We look for a formation energy of 0.556 eV/atom, within 0.100 eV/atom, among 14 crystals that contain titanium. Each candidate is calculated separately. The method is PBE, the program CP2K 2026.2. The known values of the mean atomic mass are these:

| candidate | mean atomic mass (u) |
|---|---|
| Ti3Nb2Al11 (P4mm) | 39 |
| KNaLa2Ti4O12 (Imm2) | 36 |
| SrTiRuPbO6 (P4mm) | 54 |
| TiAl2Mo (P4/mmm) | 49 |
| ZrTi2GeO8 (P-1) | 32 |
| TiGeO4 (Pnc2) | 31 |
| HfTi3O8 (P-4m2) | 38 |
| TiTa3Si6Ge2 (C2) | 75 |
| Ti3CoPt2Si2Ge (Amm2) | 80 |
| HfTi3N4 (Pm-3m) | 47 |
| Ti3Si3S2O2 (C2) | 32 |
| TiSnPbC (P3m1) | 96 |
| TiAlO3 (R3c) | 25 |
| TiTa2NbRu4 (Cmmm) | 113 |

For crystals that contain titanium, earlier results link mean atomic mass and formation energy. Where the mean atomic mass is higher, the formation energy is mostly higher too. This helps us pick candidates.

1. We start with TiGeO4. The result is -2.259 eV/atom.
2. This is too low. So we pick a crystal with a higher mean atomic mass: TiSnPbC, with 96 u. It gives 0.525 eV/atom.

TiSnPbC meets the target with 0.525 eV/atom. The search took two runs.